Using GPAW with LDA, we calculate the density of states near the Fermi level of 9 films that contain hafnium, one at a time, looking for a value of 0.744 states/eV per atom within 0.030 states/eV per atom. From previous calculations we already know the mean nearest-neighbour distance of each candidate. These values are collected in the following table.

```
candidate        crystal structure                    film  mean nearest-neighbour distance (Å)
Hf3Nb2Ge10(001)                  –  9 Å, Nb at the surface                                2.598
Hf2Cu(110)                  I4/mmm                   6.6 Å                                2.673
HfC(110)                 rock salt                   8.1 Å                                2.218
HfGe2(001)                       –  9 Å, Hf at the surface                                2.611
ZrHfAs4(100)                Pmn2_1                   3.6 Å                                2.538
Hf2Ta3(100)                   C2/m                  13.8 Å                                2.752
HfTiGe2(010)                  Amm2                   7.5 Å                                2.642
Lu2Hf3Ge10(001)                  –  9 Å, Lu at the surface                                2.624
CaHfPt2(010)                  Amm2                   6.8 Å                                2.661
```

Among films that contain hafnium, a larger mean nearest-neighbour distance has mostly gone with a higher density of states near the Fermi level in earlier results. This helps us decide which candidate to try.

1. First, Lu2Hf3Ge10(001) is calculated, giving a density of states near the Fermi level of 0.474 states/eV per atom.
2. To bring the value up, we pick a crystal with a larger mean nearest-neighbour distance: Hf2Ta3(100), at 2.752 Å. This gives 1.192 states/eV per atom.
3. A linear estimate from the last two results suggests a mean nearest-neighbour distance of about 2.672 Å. Among those left, Hf2Cu(110) is nearest, with 2.673 Å. Its result is 1.280 states/eV per atom.
4. The rule of thumb fails here: Hf2Cu(110) lies further from the target than before. The mean nearest-neighbour distance is not all that counts, and the search continues. Since the value is too high, we try HfTiGe2(010), whose mean nearest-neighbour distance is smaller at 2.642 Å. The result is 0.747 states/eV per atom.

As this falls within the tolerance, the search ends with this crystal, after four runs in total.